We searched 10 crystals that contain gallium for a crystal whose minimum direct gap equals 2.86 eV to within 0.10 eV, calculating one candidate at a time with mBJ in VASP. These calculations were performed on structures previously relaxed with PBE.

The following table gives the mean atomic mass of each candidate, which was available beforehand.

```
candidate             mean atomic mass (u)
Ga3SbAs2 (P3m1)                      80.13
Zn4GaInO7 (P6_3/mmc)                 42.93
AlGaIn2Se6 (Cm)                      80.02
Sc2AlGaN4 (Pmm2)                     30.33
Al2GaIn3N6 (Cm)                      46.02
Al5GaN6 (P3m1)                       24.06
Ga6P5N (C222)                        48.93
Ga3In4BN8 (Pm)                       49.46
Ga2O3 (R-3c)                         37.49
AgGaS2 (R3m)                         60.43
```

For crystals that contain gallium, previous results indicated that a higher mean atomic mass was mostly accompanied by a smaller minimum direct gap. This trend was used to choose the next candidate.

The initial candidate, Ga3In4BN8, gave a minimum direct gap of 1.28 eV. The result was too low, so a crystal with a lower mean atomic mass was chosen next: Sc2AlGaN4, with a mean atomic mass of 30.33 u. It gave 2.85 eV. This value agreed with the target of 2.86 eV within the tolerance, and the crystal was taken as the one sought.